### Finding the right strain along [0001] under uniaxial stress for a chosen volume per atom in CrW3MoN5 (P3m1)

Calculations with SevenNet-l3i5, run in SevenNet 0.13.0, are used here to find the strain along [0001] under uniaxial stress that brings the volume per atom of CrW3MoN5 (P3m1) to 10.123 Å³ within 0.005 Å³. Runs are possible at -1, -0.5, 0, +0.5 and +1 %, and at no other settings.

The search opens at -0.5 %, with a result of 10.079 Å³. The result so far is too low, and physics points the way: stretching a crystal usually gives it more volume. Moving accordingly to 0 % gives 10.100 Å³. The last two points, joined by a straight line, suggest about +0.55 %. Taking the nearest setting, +0.5 %, the result is 10.125 Å³. With that, the target of 10.123 Å³ is met within the tolerance after three runs.